## Finding the strain along [010] under uniaxial stress at which CoCuSiGe (Pmc2_1) reaches a target transverse strain

This section seeks the strain along [010] under uniaxial stress that brings the transverse strain of CoCuSiGe (Pmc2_1) to 0.392 %, within 0.070 %. The calculations are done with PBEsol in VASP. Within this work, runs are possible at -2.4, -1.2, +1.2 and +2.4 % and at no other settings.

The first run, at −2.4 %, gives 0.763 %. It is known that a crystal that is stretched in one direction usually shrinks across it. With the present value too high, the next run therefore uses −1.2 %, which yields 0.376 %. With this value inside the tolerance, the search is complete after two runs.